We have 10 crystals of three elements and want the one whose minimum direct gap is 2.84 eV, give or take 0.10 eV. Each candidate is calculated separately with optB88-vdW in Quantum ESPRESSO 7.5. The crystal structures were relaxed beforehand with r2SCAN, not with the method used for these values.

The table below gives the known mean atomic mass of each candidate.

```
candidate         mean atomic mass (u)
SrCN2 (R-3m)                      31.9
Mg4BeSe5 (I-4)                    50.1
CaCN2 (R-3m)                      20.0
Cs2PdCl6 (Fm-3m)                  65.0
Zn2CdS3 (Cmc2_1)                  56.6
Ag3SBr (R3)                       87.1
Cs2PtCl6 (Fm-3m)                  74.8
Cs2TeCl6 (Fm-3m)                  67.3
Ag3SBr (Fmm2)                     87.1
Cs2ZrCl6 (Fm-3m)                  63.3
```

A rule of thumb from earlier work on crystals of three elements: where the mean atomic mass is higher, the minimum direct gap is mostly smaller. This guides the choice here. First up is Ag3SBr (R3), with a minimum direct gap of 0.89 eV. That is too low, so the next candidate should have a lower mean atomic mass: Mg4BeSe5, with 50.1 u. It gives 2.78 eV. So this crystal is the one, found after two runs.